## Finding the biaxial strain in the (001) plane at which Si3GeO8 (C2) reaches a given density

Si3GeO8 (C2): which biaxial strain in the (001) plane gives a density of 2.59 g/cm³, to within 0.01 g/cm³? Calculations with r2SCAN in VASP 6.6.1 should answer this. We are restricted to -2.4, -1.2, 0, +1.2 and +2.4 %. Any other setting cannot be run.

First run at 0 %: 2.74 g/cm³. The result is too high, and stretching a crystal usually lowers its density. Moved to +1.2 % accordingly, which gives 2.66 g/cm³. A straight line through the last two runs reaches the target at about +2.3 %. Nearest available setting is +2.4 %, which gives 2.60 g/cm³. Inside the tolerance, so search finished. Total: three runs.